# Searching crystals that contain zinc for a given band gap

Among 12 crystals that contain zinc, we look for one with a band gap of 2.40 eV, to within 0.10 eV. Each candidate is calculated in turn, with r2SCAN in GPAW 26.7.0. Earlier calculations give us the formation energy of every candidate, listed below.

<table>
<tr><th>candidate</th><th>structure</th><th>formation energy (eV/atom)</th></tr>
<tr><td>Cs4ZnHgCl8</td><td>Pm</td><td>−1.828</td></tr>
<tr><td>Zn2Pb2Se3S</td><td>Pm</td><td>−0.688</td></tr>
<tr><td>Zn2CdSe2S</td><td>Imm2</td><td>−0.854</td></tr>
<tr><td>TaZn2SbAs4</td><td>Pmm2</td><td>−0.060</td></tr>
<tr><td>ZnSnN2</td><td>Pna2_1</td><td>−0.097</td></tr>
<tr><td>Cu2ZnSnSe4</td><td>I-42m</td><td>−0.474</td></tr>
<tr><td>ZnAlInTe2S2</td><td>C2</td><td>−0.757</td></tr>
<tr><td>ZnAl4CdSe8</td><td>C2</td><td>−0.978</td></tr>
<tr><td>Zn2Pb2As3P</td><td>C2</td><td>−0.134</td></tr>
<tr><td>Mg3Zn4Cd2Se9</td><td>Cm</td><td>−1.026</td></tr>
<tr><td>ZnPtGe2</td><td>P-3m1</td><td>−0.184</td></tr>
<tr><td>Zn3Cd5Se4S4</td><td>Cm</td><td>−0.798</td></tr>
</table>

Among crystals that contain zinc, a higher formation energy mostly goes with a smaller band gap, according to earlier results. That helps us pick the next candidate. First up is TaZn2SbAs4, with a band gap of 0.00 eV. That is too low, so next we take a crystal with a lower formation energy: ZnAl4CdSe8, whose formation energy is −0.978 eV/atom. It gives 2.73 eV. By a linear estimate, the target should sit at a formation energy near −0.867 eV/atom. So we try Zn2CdSe2S, whose formation energy of −0.854 eV/atom is closest, and obtain 1.68 eV. Let's close this search. Our rule and the runs so far tell us the right crystal should sit between −0.978 eV/atom and −0.854 eV/atom in formation energy. There is no remaining candidate in that interval. Of everything we computed, ZnAl4CdSe8 came closest, with 2.73 eV.